# Crystals of four elements: screening by maximum zone-centre phonon frequency without LO shift

For 9 crystals of four elements, the maximum zone-centre phonon frequency without LO shift is not yet known. The crystal that reaches 703 cm⁻¹, within 20 cm⁻¹, is located by calculating the candidates successively with SevenNet-l3i5 in SevenNet 0.13.0.

Earlier calculations provide the mean nearest-neighbour distance for every candidate. These values are given in the following table.

```
candidate	structure	mean nearest-neighbour distance (Å)
Sr2TaSnO6	C2/m	2.136
PdPtSiGe	Pmc2_1	2.460
GaCu2Ag4Si	R-3m	2.721
SrCa2Zr3O9	P4/mmm	2.255
Hf2AlW2C3	P-3m1	2.284
ZrHfTi2N4	Pmmm	2.194
BaRu2PbO6	I-42m	2.155
ZrNb2Co7Mo3	R3m	2.494
LiDy4MnCd2	R-3m	3.104
```

The selection is guided by a trend found earlier for crystals of four elements: those with a larger mean nearest-neighbour distance tend to have a lower maximum zone-centre phonon frequency without LO shift. ZrHfTi2N4 is calculated first and gives 573 cm⁻¹. This is too low, so a crystal with a smaller mean nearest-neighbour distance is taken next: Sr2TaSnO6, whose mean nearest-neighbour distance is 2.136 Å. It gives 705 cm⁻¹. Since this result is within the tolerance, the crystal in question is the one looked for.